Calculations with PBE+D3(BJ) in GPAW 26.7.0, done one candidate at a time, are used to find which of 13 crystals that contain indium has an effective electron mass of 0.311 mₑ within 0.010 mₑ. Relaxed structures served as input, obtained beforehand with PBE. Each candidate's band gap, taken from earlier calculations, is shown in the following table.

| candidate | structure | band gap (eV) |
|---|---|---|
| Al2InAsP2 | P3m1 | 0.8 |
| Al3Ga3In2N8 | P-4 | 1.7 |
| AlGaInP3 | Imm2 | 1.4 |
| Al4GaInB2P8 | Pm | 0.8 |
| GaIn3O6 | Cm | 1.0 |
| SrAlInS4 | Ama2 | 2.7 |
| AlGaIn2S6 | R3 | 0.7 |
| Ga3In3As2P4 | Cm | 0.3 |
| AlInSbP | Cm | 0.4 |
| GaInBi2O6 | R3 | 3.0 |
| AlInO3 | Cm | 1.9 |
| AlGaIn2O6 | Cm | 1.4 |
| Sr2AlIn3S8 | Pm | 2.4 |

For crystals that contain indium, earlier results show that the effective electron mass is mostly larger where the band gap is larger. This rule guides which candidate comes next.

1. For AlGaInP3, the first candidate, the calculation gives 0.128 mₑ.
2. Since the result falls short of the target, Al3Ga3In2N8 follows, its band gap being larger at 1.7 eV. The result is 0.178 mₑ.
3. Linear estimate: a band gap near 2.5 eV. The closest remaining candidate is Sr2AlIn3S8, at 2.4 eV, with a result of 0.309 mₑ.

With this result, the crystal sought has been found, and the search stops after three runs.